We determine the strain along [010] under uniaxial stress at which the mean nearest-neighbour distance of Al6NiCu2Ru3 (Cmmm) reaches 2.4933 Å within 0.0020 Å, using PBEsol calculations in VASP. Within this study, simulations are restricted to -3.6, -2.4, -1.2 and 0 %.

At 0 %, the initial calculation yields 2.5378 Å. At this stage the result is too high. It is known that stretching a crystal usually moves its atoms apart. The search therefore moves to -1.2 %, which yields 2.5240 Å. Linear estimation from the last two points suggests about -3.9 %, so -3.6 % is run next, yielding 2.4921 Å. Agreement with the target of 2.4933 Å is within the tolerance, which concludes the search after three runs.